## Finding the share of S replaced by Te that gives CdS (zinc blende) the wanted mean nearest-neighbour distance

The goal is a mean nearest-neighbour distance of 2.6910 Å for CdS (zinc blende), within 0.0080 Å. We vary the share of S replaced by Te and calculate each setting with PBE in SIESTA. The workflow accepts only 0, 25, 50 and 75 % as settings, so the answer has to come from this list.

We begin with 0 %, which gives 2.5722 Å.

We begin at the edge of the range and get a value that is too low. This leaves one direction open, so we continue with 25 % and obtain 2.6260 Å.

Fitting a straight line to the last two runs puts the target near 55 %. We take 50 %, the closest setting, which yields 2.6718 Å.

Since the last step helps but is too small, we go on to 75 % and obtain 2.7116 Å.

The search ends without a match. The neighbouring settings 50 % and 75 % bracket 2.6910 Å, yet both results miss the tolerance. 50 % comes closest at 2.6718 Å, and linear interpolation between the two puts the target at about 62 %.